## Search for a target ionisation energy among films that contain cadmium

Calculations with PBE in GPAW, carried out for one candidate at a time, are used to find which of 11 films that contain cadmium has an ionisation energy of 5.57 eV within 0.03 eV. The table below lists the mean nearest-neighbour distance of each candidate, taken from earlier calculations.

| candidate | crystal structure | film | mean nearest-neighbour distance (Å) |
|---|---|---|---|
| Mg4CdO5(010) | Immm | 4.4 Å | 2.144 |
| CdHg2Te2S(11-20) | P3m1 | 9.1 Å | 2.677 |
| CdHgS2(11-20) | R3m | 8.4 Å | 2.508 |
| BaCd2Sb2(10-11) | P-3m1 | 11.2 Å | 2.985 |
| Cd2SnF6(100) | I4/mmm | 5.9 Å | 2.321 |
| Zn2CdSe2S(010) | Cm | 4.1 Å | 2.360 |
| ZnCd2TeSe2(11-20) | P3m1 | 8.8 Å | 2.567 |
| CdHgTeSe(11-20) | R3m | 4.6 Å | 2.663 |
| Mg3Cd3Te2SeS3(10-10) | P31m | 13.0 Å | 2.527 |
| CdS(110) | zinc blende | 10.5 Å | 2.515 |
| Cd2TeSe(10-10) | – | 8 Å, Te at the surface | 2.691 |

For films that contain cadmium, previous results show a lower ionisation energy in most cases where the mean nearest-neighbour distance is larger. This relation directs the search.

The first candidate is Mg3Cd3Te2SeS3(10-10), with an ionisation energy of 5.95 eV.

As the result exceeds the target, the next candidate has a larger mean nearest-neighbour distance. This is CdHgTeSe(11-20), at 2.663 Å, which gives 5.40 eV.

Joining the two latest results by a straight line gives a mean nearest-neighbour distance of roughly 2.621 Å for the target. Among those left, ZnCd2TeSe2(11-20) (2.567 Å) is nearest, and its result is 5.56 eV.

The result matches the target of 5.57 eV within the tolerance, so this is the crystal that was looked for.